The aim is to find the biaxial strain in the (001) plane at which the mean nearest-neighbour distance of Si3Ge4Sn (Pmm2) reaches 2.461 Å, to within 0.001 Å. This is answered with PET-OMat-S calculations in UPET. The set of permitted settings is limited to -1, 0, +1 and +2 %, and any run must use one of these.

A first calculation at 0 % returns 2.452 Å.

It is known that stretching a crystal usually moves its atoms apart. With the present value too low, the search therefore moves to +2 %, which returns 2.471 Å.

Fitting a straight line to the last two results puts the target at roughly +0.9 %. The closest setting that can be used is +1 %, and it gives 2.461 Å.

That lies within tolerance of the target of 2.461 Å, and the search stops after three runs.